Which pressure gives Ga3InO6 (Cm) a mean nearest-neighbour distance of 1.887 Å within 0.001 Å? Calculations with WC in SIESTA answer this. Calculations are available only at 0, 2.5, 5 and 7.5 GPa.

Starting from 0 GPa gives 1.900 Å.

Because pressure usually brings the atoms closer together, a value that is too high points to 2.5 GPa as the next setting. That run gives 1.894 Å.

A straight line through the last two runs reaches the target at about 5.4 GPa. The nearest available setting is 5 GPa, which gives 1.887 Å.

With the result this close to 1.887 Å, within the tolerance, no further runs are needed. The search took three runs.